Which pressure gives Zr4HfO10 (Immm) a lattice parameter c of 17.8718 Å, within 0.0100 Å? Calculations with PET-OMAD-S, carried out in UPET 0.3.1, settle this. Runs can be carried out at 0, 3, 6 and 12 GPa, and at no other setting.

Starting at 6 GPa, the calculation returns 17.7351 Å. So far the value is too low. The relevant fact is that pressure usually shortens the lattice parameters. Accordingly, 3 GPa is tried next. Its result is 17.7998 Å. A linear estimate from the last two results points to about -0.3 GPa. The closest setting that can be used is 0 GPa. It yields 17.8687 Å. With this value the target is reached within the tolerance. The search is complete.